The aim of this part of the work was to locate the strain along [111] under uniaxial stress for which the density of BP (zinc blende) equals 3.106 g/cm³ within a tolerance of 0.006 g/cm³. The calculations were carried out with LDA in ABINIT. Since runs are possible only at -4.5, -3, -1.5 and 0 %, the answer is restricted to these values.

Starting at 0 %, we obtain 3.072 g/cm³.

It is known that stretching a crystal usually lowers its density. As the current result was too low, this pointed to −3 % as the next setting, and the run there gave 3.147 g/cm³.

A straight line through the last two results reaches the target at about −1.4 %. The nearest available setting is −1.5 %, which gives 3.109 g/cm³.

The result is thus within the tolerance, and the search concluded after three runs in total.